### Search among crystals of space group Cm for a target band gap

This search runs through 9 crystals of space group Cm one at a time, calculating the band gap with PBEsol in Quantum ESPRESSO 7.5, until one gives 3.1 eV within 0.1 eV.

Each candidate has a formation energy from earlier calculations. These are listed below.

| candidate | formation energy (eV/atom) |
|---|---|
| Al4Ni4CuIr | -0.57 |
| Ba2SrTi3O9 | -3.23 |
| GaIn5Sb3As3 | -0.12 |
| HfTiO4 | -3.33 |
| YAl4Ga3N8 | -1.08 |
| Mg4GeSnSe4O4 | -1.42 |
| Nb3SbO10 | -2.30 |
| Al2GaIn2As5 | -0.31 |
| WMoAsP3 | -0.47 |

The choice of the next candidate follows a trend from earlier results for crystals of space group Cm: where the formation energy is higher, the band gap is mostly smaller.

1. The calculation for Mg4GeSnSe4O4 comes first and yields 0.4 eV.
2. Below target, so the next candidate is HfTiO4, with a lower formation energy of -3.33 eV/atom. It gives 3.1 eV.

This crystal is the one sought, and the search stops after two runs.